Using the unnamed code with HISS, density of states near the Fermi level is calculated candidate by candidate to find which of 12 crystals that contain tantalum reaches 0.381 states/eV per atom within 0.020 states/eV per atom. Geometry relaxation had been carried out with r2SCAN before these calculations.

The mean atomic mass of each candidate is already known and listed below.

```
candidate          mean atomic mass (u)
Ta8Pd (I4/mmm)                    172.7
Ta8Co (I4/mmm)                    167.4
Zr2Ta2VN5 (P-6m2)                  66.5
TaAlCu (Imma)                      90.5
Ta3WMo2 (P4/mmm)                  153.1
TaMo2 (P4/mmm)                    124.3
Ti2Ta3 (I4/mmm)                   127.7
Ta3Mo2 (I4/mmm)                   146.9
TaSiGe (F222)                      93.9
TiTaAl6 (P4/mmm)                   48.8
ZrTa3Al2C2 (P3m1)                  89.0
Ta2NbWSi4 (Pmm2)                   93.9
```

The choice of candidates relies on a trend from earlier results for crystals that contain tantalum: a higher mean atomic mass mostly goes with a higher density of states near the Fermi level. We begin with TiTaAl6, obtaining 0.214 states/eV per atom. A higher mean atomic mass is needed, and Zr2Ta2VN5 (66.5 u) is calculated next, returning 0.307 states/eV per atom. The linear estimate for mean atomic mass is about 80.6 u. Of the remaining candidates, ZrTa3Al2C2 (89.0 u) is nearest and returns 0.269 states/eV per atom. For ZrTa3Al2C2, the value departs from the target despite the guidance from mean atomic mass. Other factors evidently matter, and the search goes on. Next is TaSiGe, whose mean atomic mass of 93.9 u is higher. Its result is 0.193 states/eV per atom. This departure for TaSiGe shows that mean atomic mass does not fully determine the outcome. We continue with the remaining candidates. Since the value is too low, TaMo2 is tried next, having a higher mean atomic mass of 124.3 u. It yields 0.393 states/eV per atom. Matching the target of 0.381 states/eV per atom, this crystal is the one sought, found after five runs.